A formation energy of -2.18 eV/atom, within 0.10 eV/atom, is sought among 15 crystals that contain germanium. Candidates are calculated one after another with r2SCAN in VASP. Earlier calculations provide the volume per atom of all candidates. They are collected in the table below.

```
candidate,volume per atom (Å³)
TiCu4GeSe6 (Cm),21.6
CsGeF3 (R3c),21.5
NiRuGe2 (Pmn2_1),14.1
ZrGe5Pb4 (I-4),31.4
Ge2SnTe3 (P4/mmm),28.7
ZrSi3Ge3C (P3m1),19.8
HfSiGeSnO8 (P-1),10.4
CaCdGe (P-62m),23.0
NiIrGe2 (P2_1/c),14.5
Ge5SnTeSe5 (P3m1),25.1
Si7Ge9 (P3m1),21.5
ZrGeO3 (cubic perovskite),13.9
Cd4SiGe3As4P4 (P1),23.5
NiPd3Pt2Si2Ge (Pm),14.1
HfGeO4 (P4/mmm),9.9
```

For crystals that contain germanium, earlier results link a larger volume per atom with a higher formation energy in most cases. The choice of the next candidate followed this rule. The first calculation, for Ge2SnTe3, gives -0.06 eV/atom. This lies above the target. A smaller volume per atom is needed. NiIrGe2 has 14.5 Å³ and gives -0.33 eV/atom. The result is above the target. So the next candidate has a smaller volume per atom: HfGeO4, at 9.9 Å³. It gives -2.38 eV/atom. A straight line through the two latest results points to a volume per atom near 10.3 Å³. HfSiGeSnO8 has a volume per atom of 10.4 Å³, the closest among those left. The result is -2.52 eV/atom. For HfSiGeSnO8, the value went the wrong way. So the volume per atom alone does not decide the result. The search goes on. We need a higher value, so we choose NiRuGe2 with its larger volume per atom of 14.1 Å³. It gives -0.30 eV/atom. The value is too high. The search moves to a smaller volume per atom. ZrGeO3, with 13.9 Å³, gives -2.19 eV/atom. This crystal is therefore the one sought.